## Choosing the pressure at which ZnS (wurtzite) attains a required entropy at 298 K

At which pressure does the entropy at 298 K of ZnS (wurtzite) reach 28.8 J/(K·mol of atoms), to within 0.1 J/(K·mol of atoms)? Calculations with PET-OMAD-S in UPET are used to find out. The choice of settings is limited to 0, 2.5, 5 and 7.5 GPa, and no further values can be calculated.

At 0 GPa, the starting point, the result is 29.4 J/(K·mol of atoms). With the first setting already at the limit of the range and its result too high, every remaining candidate lies on one side. Next in line is 5 GPa, with a result of 28.4 J/(K·mol of atoms). A linear estimate from the last two runs puts the target at roughly 3.0 GPa. We therefore run at 2.5 GPa, the closest available setting, and obtain 28.8 J/(K·mol of atoms). That is close enough to the target to count, and the search ends here.